The target is a volume per atom of 13.1 Å³ ± 0.1 Å³ for IrRu (P-3m1). The required biaxial strain in the (0001) plane is found from PBEsol runs in VASP. The accessible settings are restricted to -3, -2, -1 and 0 %.

A first calculation at −1 % yields 13.5 Å³. The result so far is too high. Given that stretching a crystal usually gives it more volume, −2 % is run next and yields 13.4 Å³. The last step did not go far enough. The next run, at −3 %, gives 13.2 Å³. The result lies within tolerance, so the search stops after three runs.